## Selecting from films with (11-20) faces by ionisation energy

Among 10 films with (11-20) faces, we look for one whose ionisation energy equals 9.05 eV to within 0.20 eV. The ionisation energy is calculated with HISS in the unnamed code, one candidate after another. The geometries entering these calculations come from a prior relaxation with HSE06. The table below gives the band gap of every candidate, taken from earlier calculations.

```
candidate,crystal structure,film,band gap (eV)
ZnAlPS(11-20),R3m,13.4 Å,2.925
Zn2Cd2SeS3(11-20),R3m,4.0 Å,3.681
CoAs2O6(11-20),P-31m,4.8 Å,4.571
RbGaSbH(11-20),P3m1,6.5 Å,1.776
ZnInAsSe(11-20),R3m,8.3 Å,2.334
Al2Ga3SbP4(11-20),R3m,7.9 Å,1.736
La2MgHfO6(11-20),R-3,11.4 Å,5.810
MgTiO3(11-20),R3c,10.1 Å,5.334
SrMg2As2(11-20),P-3m1,4.4 Å,2.243
ZnSiO3(11-20),R-3,9.5 Å,5.780
```

Within films with (11-20) faces, earlier results show that a higher ionisation energy is mostly found together with a larger band gap, and we let this guide the choice.

The first candidate is Zn2Cd2SeS3(11-20), and the calculation gives an ionisation energy of 6.95 eV. Since the value is too low, the search turns to a larger band gap, choosing ZnSiO3(11-20) (5.780 eV). It gives 8.94 eV. Since this is within the tolerance of the target, this crystal is the one we were looking for.